## Screening crystals that contain niobium for a target shear modulus

The goal is a shear modulus of 93.60 GPa, within 5.00 GPa. We test 10 crystals that contain niobium one by one, using PET-OMAD-S in UPET 0.3.1.

Earlier calculations provide the following values of formation energy.

```
candidate	formation energy (eV/atom)
TaNbN (P4/nmm)	-0.865
NbMo (P2_1/m)	-0.066
ZrNb2Mo3N6 (P3m1)	-0.932
NbRhPb (half-Heusler)	-0.159
NbGaGeC (R3m)	0.285
Ta2Nb2CN3 (Cmm2)	-1.132
NbAsP (C2/m)	-0.674
Nb3InN4 (Pm-3m)	-0.658
TaNbRh6 (P4/mmm)	-0.588
Ti3NbSi2Ge2 (Pmm2)	-0.502
```

The choice follows a trend from earlier results for crystals that contain niobium: where the formation energy is higher, the shear modulus is mostly lower.

The first candidate is NbGaGeC. Its shear modulus comes out at 16.19 GPa.

Since this is too low, a crystal with a lower formation energy is taken next: Ti3NbSi2Ge2, with a formation energy of −0.502 eV/atom, which gives 73.19 GPa.

Linear estimate: a formation energy of about −0.784 eV/atom. Nearest remaining candidate: TaNbN, at −0.865 eV/atom. Result: 95.54 GPa.

This crystal matches the target of 93.60 GPa. No further candidates are needed.